This section identifies which of 14 crystals of space group I-4m2 has a maximum zone-centre phonon frequency without LO shift of 354.5 cm⁻¹, within 20.0 cm⁻¹. The maximum zone-centre phonon frequency without LO shift is calculated for one candidate at a time with LDA in SIESTA 5.4.2. The table below lists the mean nearest-neighbour distance of each candidate, taken from earlier calculations.

| candidate | mean nearest-neighbour distance (Å) |
|---|---|
| GeSb2S4 | 2.680 |
| Al3AsN2 | 2.007 |
| MgZn2SeS2 | 2.346 |
| AlGa2SbAs2 | 2.491 |
| MgScS2I | 2.525 |
| AlGa2As3 | 2.443 |
| YSc2InN4 | 2.222 |
| Hf2SiGeO8 | 1.753 |
| Mg5TeSe4 | 2.585 |
| SiGe2 | 2.407 |
| ZnHg4S5 | 2.467 |
| Al2CuAsSe2 | 2.402 |
| Zn2CdTe3 | 2.624 |
| AlGa2As2P | 2.403 |

Earlier results for crystals of space group I-4m2 show that those with a larger mean nearest-neighbour distance mostly have a lower maximum zone-centre phonon frequency without LO shift. This trend guides the choice of candidates. YSc2InN4 is taken first and gives 521.8 cm⁻¹. A result above the target calls for a crystal with a larger mean nearest-neighbour distance. The next candidate, AlGa2As3 (2.443 Å), gives 381.4 cm⁻¹. A linear estimate from the last two results puts the target near a mean nearest-neighbour distance of 2.485 Å. The nearest remaining candidate is AlGa2SbAs2, at 2.491 Å, which yields 362.7 cm⁻¹. This crystal is therefore the one sought, and the search ends.